Which of the crystals of space group Fmm2 that contain germanium has the wanted transverse speed of sound

Among 11 crystals of space group Fmm2 that contain germanium, one with a transverse speed of sound of 4.3 km/s is sought, within 0.1 km/s. The transverse speed of sound comes from MACE-MPA-0 runs in MACE 0.3.16, one candidate after the other.

The table lists the volume per atom of each candidate, taken from earlier calculations.

```
candidate   volume per atom (Å³)
WSiGe                     14.368
W5Si7Ge3                  14.009
BaCuGe3                   22.043
SrCuGe3                   20.763
Mo10Si3Ge3                14.588
W3SiGe5                   15.129
Ta3Si4Ge2                 15.170
Mo3Si4Ge2                 14.130
W3Si4Ge2                  14.065
W3Si5Ge                   13.773
Ta10Si3Ge3                16.162
```

For crystals of space group Fmm2 that contain germanium, earlier results link a larger volume per atom to a lower transverse speed of sound in most cases, which helps pick the next candidate.

First: Ta10Si3Ge3. Result: 3.1 km/s. Since the value is too low, W5Si7Ge3 is tried next for its smaller volume per atom of 14.009 Å³. It gives 4.0 km/s. Too low. Next comes W3Si5Ge, with a smaller volume per atom of 13.773 Å³. Result: 4.3 km/s. The result lies within the tolerance, so this is the crystal being sought.